On finding a specified bulk modulus among crystals that contain tin

The question is which of 13 crystals that contain tin has a bulk modulus of 87.89 GPa, within 3.00 GPa. The bulk modulus is calculated for one candidate at a time with MACE-MPA-0 in MACE. The volume per atom of each candidate is known from earlier calculations and is listed in the following table.

```json
[
  {"candidate": "ScTaSn2O6", "structure": "Amm2", "volume per atom (Å³)": 14.50},
  {"candidate": "SiGe2SnO8", "structure": "C2", "volume per atom (Å³)": 16.92},
  {"candidate": "Si9Sn5", "structure": "R3m", "volume per atom (Å³)": 25.43},
  {"candidate": "Cu2GeSnO4", "structure": "P-3m1", "volume per atom (Å³)": 13.74},
  {"candidate": "Ba3Nb2SnO9", "structure": "P-3m1", "volume per atom (Å³)": 16.24},
  {"candidate": "Ni2AgSn", "structure": "Pmm2", "volume per atom (Å³)": 14.97},
  {"candidate": "CoNiSn8", "structure": "C222", "volume per atom (Å³)": 22.95},
  {"candidate": "Sr2ZrSnO6", "structure": "P4/mmm", "volume per atom (Å³)": 14.32},
  {"candidate": "Sn4SeS7", "structure": "R3m", "volume per atom (Å³)": 24.33},
  {"candidate": "Sn4Pb2Se3S3", "structure": "P2/m", "volume per atom (Å³)": 27.29},
  {"candidate": "KZrTiSnO6", "structure": "Cm", "volume per atom (Å³)": 20.98},
  {"candidate": "HfSn3Se4S4", "structure": "R-3m", "volume per atom (Å³)": 26.02},
  {"candidate": "GeSnSb4Te8", "structure": "C2/m", "volume per atom (Å³)": 31.23}
]
```

The selection relies on a trend found earlier for crystals that contain tin: a larger volume per atom mostly accompanies a lower bulk modulus.

The search begins with ScTaSn2O6. Its bulk modulus is 90.97 GPa. Since the value is too high, the search moves to a larger volume per atom and takes Ni2AgSn (14.97 Å³), which yields 118.23 GPa. Contrary to expectation, the calculation for Ni2AgSn moves the result away from the target. The volume per atom is therefore not decisive by itself. The search is continued. Since the value is too high, the search moves to a larger volume per atom and takes KZrTiSnO6 (20.98 Å³), which yields 44.86 GPa. Joining the two most recent results by a straight line indicates a volume per atom of about 17.46 Å³. Among those left, SiGe2SnO8 (16.92 Å³) lies nearest and gives 16.26 GPa. The result for SiGe2SnO8 moved away from the target, contrary to the rule of thumb, so the volume per atom alone does not determine the outcome. The search continues. Since the value is too low, the search moves to a smaller volume per atom and takes Ba3Nb2SnO9 (16.24 Å³), which yields 87.13 GPa. Since this crystal matches the target of 87.89 GPa, the search concludes with it.